A crystal with a bulk modulus of 44 GPa within 5 GPa is sought among 10 crystals that contain aluminium. The calculations, performed one candidate at a time, employ SevenNet-l3i5+D3(BJ) in SevenNet.

Previously calculated values of the formation energy are available for all candidates and are reported in the table that follows.

| candidate | structure | formation energy (eV/atom) |
|---|---|---|
| AlInS3 | Cm | -0.8853 |
| AlInO3 | Cm | -2.2091 |
| AlGaCu2O4 | P-3m1 | -1.7197 |
| MgZnAlGa3O8 | R3m | -2.2364 |
| AlGaB2N4 | Amm2 | -0.8778 |
| AlAsO3 | R3m | -2.0735 |
| AlCu2BSe4 | I-4 | -0.3391 |
| Y2Al3GaIn2O12 | R3 | -2.5998 |
| AlInSe3 | Cm | -0.6266 |
| AlGa2InSb4 | Cm | -0.0703 |

The choice of the next candidate is informed by earlier results for crystals that contain aluminium, in which the bulk modulus tends to be lower where the formation energy is higher. The initial candidate, AlCu2BSe4, returns a bulk modulus of 73 GPa. With the result too high, AlGa2InSb4 is selected for its higher formation energy (-0.0703 eV/atom). Its calculated value is 43 GPa. Accordingly, this is the crystal in question, and the search ends here.